The target is a lattice parameter c of 5.585 Å for Ta2SO4 (C2/m), to within 0.010 Å. The setting varied is pressure, and each run uses SevenNet-0 in SevenNet. Runs exist for 0, 1.5, 3 and 6 GPa only.

A first calculation at 3 GPa returns 5.726 Å. It is known that pressure usually shortens the lattice parameters. With the current value too high, the next run uses 6 GPa and yields 5.582 Å. Here the result is close enough to 5.585 Å to fall within the tolerance, which ends the search. By interpolation, the setting for exactly 5.585 Å is about 5.94 GPa.